For HfSeS (P3m1), I want to know at which biaxial strain in the (0001) plane the strain normal to the plane equals 0.60 % to within 0.10 %. I run CP2K 2026.2 with rev-vdW-DF2 at a series of settings to find out. For this question I am limited to the settings -3, -1.5, +1.5 and +3 %, and I cannot place runs between them.

My first calculation was at +3 %. The result is -1.47 %. The value so far was too low. Since a crystal that is stretched in a plane usually gets thinner across it, I moved to +1.5 %, on the side this points to, and obtained -0.70 %. The linear estimate from the last two runs is about -1.0 %. At -1.5 %, the nearest setting I can use, the result is 0.65 %. This result lies within the tolerance, and I ended the search at this point.